I searched 13 crystals that contain gallium for a band gap of 1.72 eV, allowing 0.10 eV. The calculations were made with rVV10 in VASP, one candidate after another. As a starting point, here are the volumes per atom of the candidates from earlier calculations.

| candidate | structure | volume per atom (Å³) |
|---|---|---|
| LuGaIn2O6 | P-6m2 | 13.367 |
| Ti4AlGaC2 | P-6m2 | 14.013 |
| Ga2O3 | C2/m | 11.113 |
| YGaIn2O6 | P-6m2 | 13.732 |
| TiGaS2Br2 | Pmm2 | 23.874 |
| GaB3P2N2 | Pmm2 | 13.976 |
| Sc2GaInO6 | R3 | 11.936 |
| GaAl3N4 | P-43m | 11.045 |
| Al2GaIn2N5 | R3m | 13.150 |
| MgGa2Se4 | R-3m | 25.241 |
| AlGaIn2O6 | P-6m2 | 11.771 |
| Ga2B2AsN3 | Pmm2 | 14.772 |
| Ga2Ge2Te5 | P-3m1 | 28.687 |

To choose the next candidate, I relied on earlier results for crystals that contain gallium: those with a larger volume per atom mostly show a smaller band gap.

1. I began with AlGaIn2O6, whose band gap came out as 1.39 eV.
2. Since this falls short of the target, I turned to a crystal with a smaller volume per atom, namely GaAl3N4 (11.045 Å³), and obtained 3.21 eV.
3. To bring the value down, the next crystal needed a larger volume per atom. I took Ga2O3, with 11.113 Å³, and the result was 1.71 eV.

The search can stop here, as this crystal matches the target value, 1.72 eV.